This record addresses the following question: at which shear strain between [001] and [110] does the band gap of SrS (rock salt) reach 3.881 eV, within 0.005 eV? The answer is determined by calculations with G0W0@PBE in VASP 6.6.1. The crystal structures were relaxed beforehand with PBEsol. Calculations are available only at the following settings: 0, +1.5, +3 and +4.5 %.

The search begins at +4.5 %, where the result is 3.774 eV. A value that is too low at the outermost setting leaves only one direction open. This was the outcome of the first run, and the search continued with +3 %, which gave 3.812 eV. From the last two points, a linear estimate puts the target at roughly +0.3 %. The nearest setting is 0 %, where the result is 3.878 eV. With this result the target of 3.881 eV is met within the tolerance, and the search ends.